## Screening potassium-doped crystals that contain oxygen by maximum gap near the Fermi level

Among 9 potassium-doped crystals that contain oxygen, we look for a maximum gap near the Fermi level of 2.575 eV within 0.090 eV, computing each candidate with r2SCAN in VASP.

Before the search starts, we list the change in volume per atom of each candidate from earlier calculations.

| candidate | crystal structure | defect | change in volume (%) |
|---|---|---|---|
| Ba2ZrHfO6 | Fm-3m | K-doped, cell of 40 atoms | -0.2 |
| LiO | P6_3/mmc | K-doped, cell of 32 atoms | 11.5 |
| BaSrZrGeO6 | F-43m | K-doped, cell of 40 atoms | -0.5 |
| BaO2 | I4/mmm | K-doped, cell of 24 atoms | 0.0 |
| SrSiO3 | cubic perovskite | K-doped, cell of 40 atoms | -0.2 |
| CsHSO4 | P2_1/c | K-doped, cell of 28 atoms | -4.1 |
| BaCu2O2 | I4_1/amd | K-doped, cell of 30 atoms | 0.1 |
| Ba2H3NO6 | P-62m | K-doped, cell of 24 atoms | -0.8 |
| Ba2CaWO6 | I4/m | K-doped, cell of 30 atoms | 0.2 |

Among potassium-doped crystals that contain oxygen, a larger change in volume per atom has mostly gone together with a smaller maximum gap near the Fermi level in earlier results, and the search makes use of this.

The search opens with K-doped BaSrZrGeO6. Its maximum gap near the Fermi level is 4.755 eV. The result lies above the target. We move to a larger change in volume per atom and choose K-doped Ba2CaWO6 (0.2 %), which yields 3.270 eV. Since the result is too high, we go to a larger change in volume per atom: K-doped LiO, at 11.5 %, gives 2.520 eV. This crystal is the one the search looks for, and the search ends after three runs.